Screening the density of crystals that contain tungsten

Which of 13 crystals that contain tungsten reaches a density of 4.677 g/cm³, to within 0.300 g/cm³? Candidates are calculated in turn with PBE in the unnamed code. The table gives the known mean atomic mass of every candidate.

```
candidate   structure  mean atomic mass (u)
ZrWO5            Amm2                 50.72
ReWO6          P4/mmm                 58.26
Nb2V2WMo         C2/m                 94.58
CoNiPdWSi8        R3m                 52.71
TiWSi2Ge2        Amm2                 72.19
WO2          P4_2/mnm                 71.95
WMoSi2Ge2        Cmmm                 80.20
Zr2V2WMo         C2/m                 94.02
VW2N3            Amm2                 76.77
NbW2C3          P-3m1                 82.77
NbAl10W          P312                 45.55
TiWO5            I4mm                 44.53
SrWO4          I4_1/a                 55.91
```

Among crystals that contain tungsten, a higher mean atomic mass mostly goes with a higher density, according to earlier results. The search uses this trend to pick the next candidate. Calculation starts with WMoSi2Ge2, whose density comes out at 9.175 g/cm³. A value that is too high calls for a lower mean atomic mass, so CoNiPdWSi8, whose mean atomic mass is 52.71 u, is calculated next, giving 6.006 g/cm³. This is too high, so a crystal with a lower mean atomic mass is next: TiWO5, with 44.53 u. It gives 4.184 g/cm³. Following a straight line through the two latest results, the target lies at a mean atomic mass near 46.74 u, so NbAl10W (45.55 u), the nearest remaining candidate, is tried and gives 4.757 g/cm³. This crystal is the one sought, which ends the search after four runs.